For TiRu (CsCl type), the biaxial strain in the (110) plane giving a volume per atom of 14.897 Å³ within 0.030 Å³ is located with PET-OMat-S calculations in UPET. Runs exist for 0, +1, +2 and +3 % and for no other setting.

At 0 %, the first run yields 14.620 Å³. +2 % is chosen next because the value is too low and stretching a crystal usually gives it more volume. It gives 14.967 Å³. Between 0 % and +2 % the result must pass the target, so we run at +1 % in between, obtaining 14.795 Å³. Between the neighbouring settings +1 % and +2 % the result passes the target of 14.897 Å³, yet neither run is within tolerance. The nearest result is 14.967 Å³, from +2 %. Interpolating linearly gives about +1.6 % for the target.